We look for the volume per atom that gives Bi (Pm-3m) a pressure of 2.0 GPa, to within 0.3 GPa, using RPBE in the unnamed code. The only settings we can calculate are 34.776, 36.225, 37.674, 39.123 and 40.572 Å³.

We start at 36.225 Å³ and get 0.0 GPa.

We know that a smaller volume means a higher pressure. With the value too low, the next setting is 34.776 Å³, and it returns 2.0 GPa.

The value is close enough to 2.0 GPa, so the search closes after two runs.